The lattice parameter c of GaAg3 (R-3m) depends on the share of Ga replaced by Sn. Runs with r2SCAN in the unnamed plane-wave code are used to find where it comes to 7.325 Å, within 0.010 Å. Runs can only be done at 0, 33.3, 66.7 and 100 %. Nothing in between is available.

At 66.7 %, the first calculation yields 7.196 Å. Too low so far, and one run alone gives no direction. At 100 %, the second run yields 7.320 Å. This lies within the tolerance, and the search ends.